### Pressure required for a target maximum zone-centre phonon frequency without LO shift in AlPd (CsCl type)

The question is which pressure brings the maximum zone-centre phonon frequency without LO shift of AlPd (CsCl type) to 270.88 cm⁻¹, within 3.00 cm⁻¹. Calculations with r2SCAN in GPAW 26.7.0 answer it. Runs are available only at 0, 5, 10 and 20 GPa.

Starting at 0 GPa, the calculation gives 238.29 cm⁻¹. The first run used the setting at one end of the range, and its value came out too low. That leaves only the settings on one side, so 5 GPa is tried next. It gives 255.90 cm⁻¹.

By a linear estimate the target lies at about 9.3 GPa. The next run is at the nearest available setting, 10 GPa: 271.41 cm⁻¹. This meets the target of 270.88 cm⁻¹ within tolerance, so no further runs are needed.